### What pressure gives TaNb3N4 (R-3m) the wanted volume per atom

For TaNb3N4 (R-3m) I look for the pressure that brings the volume per atom to 10.63 Å³, give or take 0.01 Å³, using r2SCAN in the unnamed plane-wave code. The settings available to me are 0, 2.5, 5 and 7.5 GPa, and no others.

The first setting I try is 0 GPa. Result: 10.71 Å³. The last result is too high, and pressure lowers the volume per atom. I therefore chose 5 GPa as the next setting. Result: 10.56 Å³.

A straight line through the last two runs reaches the target at about 2.7 GPa. The nearest available setting is 2.5 GPa, which gives 10.63 Å³. The result matches the target of 10.63 Å³ closely enough, so I end the search.